# Picking a candidate from crystals that contain antimony with a given volume per atom

To find which of 14 crystals that contain antimony has a volume per atom of 35.0 Å³ within 0.6 Å³, I calculated the volume per atom for one candidate at a time with PBE in GPAW.

Here are the candidates with their mean atomic mass, which is known beforehand.

| candidate | structure | mean atomic mass (u) |
|---|---|---|
| Cs2K2Ag2BiSb | Pm | 111 |
| Al2Ga2SbAs3 | Cm | 67 |
| AlGa3SbAs3 | R3m | 73 |
| CuSbTe2 | R-3m | 110 |
| In4SbAs3 | Pmm2 | 101 |
| InAuSb2 | C2/m | 139 |
| Mg6BiSb3 | Cm | 72 |
| AlIn5Sb6 | Cm | 111 |
| B4SbAs3 | P-43m | 49 |
| Ga3InSb2As2 | Cmm2 | 90 |
| Na2Ca2SbAs | Pmm2 | 54 |
| AlGa2In2Sb5 | Imm2 | 100 |
| Al3SbAsP | Imm2 | 51 |
| AlBSbAs | P3m1 | 59 |

What helps in picking candidates is that, for crystals that contain antimony, earlier results mostly pair a higher mean atomic mass with a larger volume per atom. The calculation for Ga3InSb2As2, the first candidate, gives 28.3 Å³. Too low. A higher mean atomic mass should help, so AlIn5Sb6 is next, with a mean atomic mass of 111 u, and it gives 35.1 Å³. So this crystal is the one, found after two runs.